# Finding the biaxial strain in the (10-10) plane that gives ZnCd3SeS3 (R3m) the density I want

Which biaxial strain in the (10-10) plane brings the density of ZnCd3SeS3 (R3m) to 5.12 g/cm³, within 0.01 g/cm³, can be answered with PBEsol+D3 calculations in SIESTA, and that is what was done here. Keep in mind that the available settings are limited to 0, +0.8, +1.6 and +2.4 %.

The first run, at 0 %, gives 5.17 g/cm³. Because stretching a crystal usually lowers its density, a result that is too high points toward +0.8 %. Running that setting gives 5.14 g/cm³.

From a straight line through the last two runs, the target should be met at around +1.33 %. The closest setting is +1.6 %, and it gives 5.11 g/cm³. This is close enough to the target of 5.12 g/cm³, and the search ends after three runs.